Calculations with TPSS in VASP determine which shear strain between [001] and [110] brings the minimum direct gap of BAs (zinc blende) to 3.202 eV, within 0.020 eV. Only the settings 0, +1.12, +2.25 and +3.38 % are accessible to the calculations.

A first calculation at 0 % gives 3.343 eV. The first run used the outermost setting and gave a value that is too high. Only settings on one side remain, so the next run uses +2.25 %. It gives 3.058 eV.

A straight line through the two latest results gives about +1.1 %. The nearest setting that can be used is +1.12 %. It gives 3.208 eV. This meets the target of 3.202 eV within the tolerance, and the search is complete after three runs.